Screening of crystals of two elements by density

Among 12 crystals of two elements, the one with a density of 4.95 g/cm³, within 0.40 g/cm³, was sought. The density was calculated for one candidate at a time with SCAN in VASP.

Known values of mean atomic mass for the candidates are given in the table.

```json
[
  {"candidate": "TaNi", "structure": "P4/nmm", "mean atomic mass (u)": 119.8},
  {"candidate": "Al13Os4", "structure": "C2/m", "mean atomic mass (u)": 65.4},
  {"candidate": "BiTe", "structure": "rock salt", "mean atomic mass (u)": 168.3},
  {"candidate": "SiGe", "structure": "P3m1", "mean atomic mass (u)": 50.4},
  {"candidate": "SrCl2", "structure": "Pnnm", "mean atomic mass (u)": 52.8},
  {"candidate": "Nb2Mo3", "structure": "C2/m", "mean atomic mass (u)": 94.7},
  {"candidate": "YPb3", "structure": "Cu3Au type", "mean atomic mass (u)": 177.6},
  {"candidate": "HgF2", "structure": "fluorite", "mean atomic mass (u)": 79.5},
  {"candidate": "Ge3N4", "structure": "Fd-3m", "mean atomic mass (u)": 39.1},
  {"candidate": "CsF", "structure": "rock salt", "mean atomic mass (u)": 76.0},
  {"candidate": "VPt3", "structure": "Cu3Au type", "mean atomic mass (u)": 159.0},
  {"candidate": "CaBr2", "structure": "rutile", "mean atomic mass (u)": 66.6}
]
```

Earlier results for crystals of two elements show that those with a higher mean atomic mass mostly have a higher density. This relation was used to guide the choice of candidates. The calculation for CaBr2, taken first, gave 3.32 g/cm³. This result is too low, so a candidate with a higher mean atomic mass was taken next: CsF, with a mean atomic mass of 76.0 u. It gave 4.70 g/cm³. Since the result corresponds to the target of 4.95 g/cm³, this crystal was taken as the one sought.